This section identifies which of 13 crystals of three elements has a Debye temperature of 349.50 K, within 10.00 K. The Debye temperature is calculated for one candidate at a time with PBEsol in the unnamed plane-wave code. The candidates and their previously known mean atomic mass are as follows.

<table>
<tr><th>candidate</th><th>mean atomic mass (u)</th></tr>
<tr><td>MgZrN2 (P3m1)</td><td>35.89</td></tr>
<tr><td>CdRe3Ge2 (P6/mmm)</td><td>136.05</td></tr>
<tr><td>Zr2HfN3 (I4/mmm)</td><td>67.16</td></tr>
<tr><td>AlCuTe2 (I-42d)</td><td>86.43</td></tr>
<tr><td>TiMoC (I4_1md)</td><td>51.94</td></tr>
<tr><td>TiTaMo4 (Cmmm)</td><td>102.10</td></tr>
<tr><td>Cu2PtRh (I-4m2)</td><td>106.27</td></tr>
<tr><td>Cd2TeSe (R-3m)</td><td>107.85</td></tr>
<tr><td>TaGaO4 (C2/m)</td><td>52.44</td></tr>
<tr><td>Fe2Ni5Pd (I4/mmm)</td><td>63.95</td></tr>
<tr><td>TiNbMo2 (P2/m)</td><td>83.17</td></tr>
<tr><td>CuAgSn (half-Heusler)</td><td>96.71</td></tr>
<tr><td>In3NiCu (P3m1)</td><td>93.34</td></tr>
</table>

Earlier calculations on crystals of three elements indicate that mean atomic mass and Debye temperature mostly move in opposite directions: a higher mean atomic mass usually accompanies a lower Debye temperature. The candidates are chosen accordingly.

Fe2Ni5Pd is taken first and gives 491.10 K. The value lies above the target. The search therefore moves to CuAgSn, with a higher mean atomic mass of 96.71 u, and obtains 209.75 K. A linear estimate from the last two results puts the target near a mean atomic mass of 80.44 u. The nearest remaining candidate is TiNbMo2, at 83.17 u, which yields 342.90 K. This crystal thus meets the target of 349.50 K within the tolerance and ends the search after three runs.